For BP (zinc blende), we search for the strain along [110] under uniaxial stress that gives a volume per atom of 11.56 Å³ within 0.01 Å³, using PBE in Quantum ESPRESSO. The data set contains runs at -3, -2, -1 and 0 % only.

The first run, at 0 %, gives 11.75 Å³.

The value so far is too high. Since stretching a crystal usually gives it more volume, the search moves to −2 %, which gives 11.56 Å³. That matches the target of 11.56 Å³ within the tolerance, and the search ends after two runs.